Which of these 10 crystals that contain molybdenum has a minimum direct gap of 1.402 eV, within 0.030 eV? Each candidate is calculated in turn, with PBE+D3(BJ) in GPAW 26.7.0.

From earlier calculations, the formation energy is known for every candidate. It is listed below.

| candidate | formation energy (eV/atom) |
|---|---|
| WMo3S8 (Pmm2) | -1.0064 |
| W3MoSe8 (Pmm2) | -0.5935 |
| Mo2TeSe3 (Pmc2_1) | -0.5730 |
| Mo4Te3Se5 (Pm) | -0.5208 |
| Mo3SnSe2S6 (P3m1) | -0.6753 |
| W3MoS8 (Pmm2) | -0.9792 |
| W3MoTe8 (Pmm2) | -0.1334 |
| Mo4Te2Se5S (Pm) | -0.6047 |
| MoTeSe (Cm) | -0.4661 |
| WMoTe4 (P-6m2) | -0.1832 |

Earlier data on crystals that contain molybdenum help here. Those with a higher formation energy tend to have a smaller minimum direct gap. So the formation energy points to the next candidate.

For MoTeSe, the first candidate, the calculation gives 0.963 eV. Since the result is too low, the next candidate has a lower formation energy. This is WMo3S8, with -1.0064 eV/atom. Its result: 1.404 eV. This crystal matches the target 1.402 eV. The search stops after two runs.